We look for the biaxial strain in the (0001) plane at which the mean nearest-neighbour distance of Li3LaBi2 (P-3m1) equals 2.966 Å, allowing a tolerance of 0.005 Å. The answer comes from calculations with r2SCAN+D3(BJ)-ATM in the unnamed plane-wave code. The runs were limited to -2, -1, 0, +1 and +2 %, and any answer has to be chosen from among these settings.

A first calculation at -1 % yields 2.899 Å. The value so far is too low. Since stretching a crystal usually moves its atoms apart, the next setting to try is 0 %, which gives 2.922 Å. Drawing a straight line through the last two points gives about +1.9 % for the target. The nearest setting we can use is +2 %. It gives 2.968 Å. That result is close enough to the target of 2.966 Å, and no further runs are needed.

All runs discussed so far are collected in the following table, in the order they were made.

```
strain (%)  mean nearest-neighbour distance (Å)
-1                                        2.899
0                                         2.922
2                                         2.968
```